# RbI (CsCl type): finding the biaxial strain in the (001) plane that gives the wanted mean nearest-neighbour distance

Our target is a mean nearest-neighbour distance of 3.823 Å for RbI (CsCl type), within 0.004 Å. We vary the biaxial strain in the (001) plane and calculate each setting with PBEsol in ABINIT 10.8.3. At present the workflow accepts just the settings -2, -1, 0, +1 and +2 %.

Our first run uses 0 % and returns 3.779 Å. The current value is too low, and stretching a crystal usually moves its atoms apart. The next run therefore uses +1 % and returns 3.800 Å. The last two runs define a straight line that meets the target at roughly +2.1 %. We take +2 %, the nearest available setting, and obtain 3.822 Å. This falls within the tolerance, which completes the search in three runs.